## Searching films with (001) faces for a target ionisation energy

We screen 13 films with (001) faces for an ionisation energy of 7.0 eV, with a tolerance of 0.1 eV. Each calculation uses PBE in VASP 6.6.1 and treats a single candidate. Previous calculations provide the band gap for all candidates. The table below collects them.

```
candidate       crystal structure                     film  band gap (eV)
Ag2Se(001)             P2_12_12_1                    3.8 Å            0.6
MnMoO4(001)                  P2/c                    7.5 Å            0.5
NaTaO3(001)                  Pnma                   11.1 Å            3.0
KIO4(001)                  I4_1/a                    9.7 Å            2.5
Mg2TeSe(001)                    –  12 Å, Se at the surface            1.1
Mg2ZnSnO4(001)                  –   9 Å, Sn at the surface            1.8
Y2ZrCdO6(001)              P2_1/c                    5.8 Å            2.2
KClO4(001)                      –    7 Å, O at the surface            5.4
ScGaO3(001)                  C2/m                    5.9 Å            2.6
NaSb(001)                  P2_1/c                   16.7 Å            0.7
Na2SO4(001)                  Fddd                   15.6 Å            4.7
KI(001)                 rock salt                    7.2 Å            4.0
TiO2(001)                  P2_1/c                    5.0 Å            2.8
```

Among films with (001) faces, those with a larger band gap mostly have a higher ionisation energy, according to earlier results. The search uses this trend.

The first candidate is KClO4(001). Its ionisation energy comes out as 7.5 eV. The result is too high. We therefore pick a crystal with a smaller band gap: Na2SO4(001), at 4.7 eV. It gives 7.0 eV. It matches 7.0 eV within the tolerance. The search ends after two runs.